## Selecting from crystals of space group Fm-3m a crystal of given minimum direct gap

The question here is which of 14 crystals of space group Fm-3m has a minimum direct gap of 3.02 eV, within 0.30 eV. The minimum direct gap is calculated with HSE06 in VASP 6.6.1, for one candidate at a time. The crystal structures used here had been relaxed beforehand with r2SCAN. Each candidate's mean atomic mass is known beforehand, as the following table shows.

```
candidate   mean atomic mass (u)
TiSnCl6                     47.4
Mg2HfTiO6                   37.1
NaLaTi2O6                   35.4
Ba2ZrTiS6                   60.6
Sr2LaNbO6                   50.3
Tl2SnI6                    143.2
Rb2GeF6                     39.7
Cs2AuSbCl6                  79.7
Cs2SnI6                    127.3
Cs2AgSbCl6                  70.8
Na3InF6                     29.8
Ba2ScTaO6                   59.7
ZrTiPb2O6                   64.9
K2SnBr6                     75.1
```

Earlier results for crystals of space group Fm-3m show that those with a higher mean atomic mass mostly have a smaller minimum direct gap. This guides the choice among the candidates.

A first calculation, for Cs2AuSbCl6, gives 2.31 eV.

This is too low, so a crystal with a lower mean atomic mass comes next: Cs2AgSbCl6, whose mean atomic mass is 70.8 u. It gives 3.28 eV.

With this value inside the tolerance, the crystal in question has been found.